We determine the share of S replaced by Se at which the density of PbS (rock salt) reaches 8.210 g/cm³ within 0.030 g/cm³, using PET-OMAD-S calculations in UPET. We considered exclusively the values 0, 25, 50, 75 and 100 %.

Starting from 0 %, the result is 7.719 g/cm³. With the first run at an extreme setting falling short of the target, the search continues only toward the remaining side. At 25 %, the value is 7.885 g/cm³. Linear estimation from the last two points suggests about 74 %, so 75 % is run next, yielding 8.202 g/cm³. Agreement with the target of 8.210 g/cm³ is within the tolerance, which concludes the search after three runs.